The question is which pressure brings the minimum direct gap of BP (zinc blende) to 3.47 eV, within 0.01 eV. It is answered with PBEsol in Quantum ESPRESSO. The data set covers 0, 5, 10 and 20 GPa and no other settings.

At 0 GPa, the first run gives 3.38 eV.

The first result, from an end setting, was too low. Settings on one side are all that is left. We try 10 GPa next. The result is 3.47 eV. This matches the target of 3.47 eV within the tolerance. The search stops after two runs.